Target: a volume per atom of 13.477 Å³ for BaSrTa2O6 (P4/mmm), with a tolerance of 0.010 Å³. The setting to vary is the strain along [100] under uniaxial stress, and the calculations use PBE in CP2K 2026.2. The settings available for the runs are -1.6, -0.8, 0, +0.8 and +1.6 %, and no others.

At 0 %, the first result is 13.592 Å³.
The current value is too high. From physics, stretching a crystal usually gives it more volume. That points us to -1.6 %, and the run gives 13.482 Å³.
This is within the tolerance, so the search ends here.